We seek, among 11 crystals that contain sulfur, a crystal whose band gap is 2.93 eV, to within 0.10 eV. Candidates are calculated one after another with WC in FLEUR MaX-R8.1. The crystal structures had been relaxed beforehand with a different method, PBEsol.

We know the mean atomic mass of all candidates beforehand. It is given in the table.

```
candidate,mean atomic mass (u)
Mg4TeS3 (P3m1),40.12
Al2CdS4 (I-4),42.09
Pb2TeS (R-3m),143.51
ZnBeS2 (P-4m2),34.63
Cd4Se3S (P4/mmm),89.83
CuAg3S2 (Ibam),75.21
SrS (rock salt),59.84
Pr2SO2 (P-3m1),69.18
Hg5Se2S3 (R-3m),125.71
Hg3SeS2 (P-3m1),124.14
In2Ni3S2 (R-3m),67.12
```

Among crystals that contain sulfur, a higher mean atomic mass has in earlier results mostly gone together with a smaller band gap. The search draws on this tendency.

Starting with Pr2SO2, we obtain 0.00 eV. Since the value is too low, the next candidate should have a lower mean atomic mass. For ZnBeS2 (34.63 u), the result is 2.93 eV. This lies within the tolerance. This crystal is the one that was sought.